The aim was to find the pressure at which the minimum direct gap of LiNbO3 (R-3c) reached 4.599 eV, within 0.010 eV. This was answered with HSE06@PBE calculations in GPAW. The crystal structures had been relaxed with PBE beforehand. The set of settings was fixed in advance at 0, 5, 10 and 20 GPa, so runs could be made at these values only.

The search began at 0 GPa, which gave 4.533 eV. After the first run at an extreme setting gave a value that was too low, the search was limited to settings on one side. The result for 10 GPa was 4.659 eV.

From the last two runs, a linear estimate pointed to about 5.2 GPa. At 5 GPa, the nearest setting available, the result was 4.597 eV. With this the target was reached within the tolerance. The search took three runs in total.